Pressure as a means to set the mean nearest-neighbour distance of Zn2TeSe (P-4m2)

This search seeks the pressure at which the mean nearest-neighbour distance of Zn2TeSe (P-4m2) equals 2.4403 Å within 0.0030 Å, computed with LDA in CP2K 2026.2. The accessible settings are restricted to 0, 2, 4 and 6 GPa.

The first run, at 0 GPa, gives 2.4859 Å. The value is too high. Since pressure usually brings the atoms closer together, the next setting is 4 GPa, which gives 2.4384 Å. The target is reached at 4 GPa, with 2.4384 Å. By interpolation, the value 2.4403 Å itself corresponds to about 3.84 GPa.